### WMo3N4 (P-3m1): finding the biaxial strain in the (0001) plane that gives the wanted mean nearest-neighbour distance

The task: find the biaxial strain in the (0001) plane at which WMo3N4 (P-3m1) has a mean nearest-neighbour distance of 2.204 Å, within 0.002 Å. We use PBE in Quantum ESPRESSO 7.5 for each run. The calculations can be done at 0, +1.5, +3 and +4.5 %. No other settings are available.

The first try is at 0 %, and it gives 2.167 Å. With the value too low, we look to what we know: stretching a crystal usually moves its atoms apart. This points to +1.5 %, which gives 2.179 Å. The linear estimate from the last two runs is about +4.6 %. The nearest setting is +4.5 %. There we get 2.204 Å. Good, that is within the tolerance. No more runs are needed.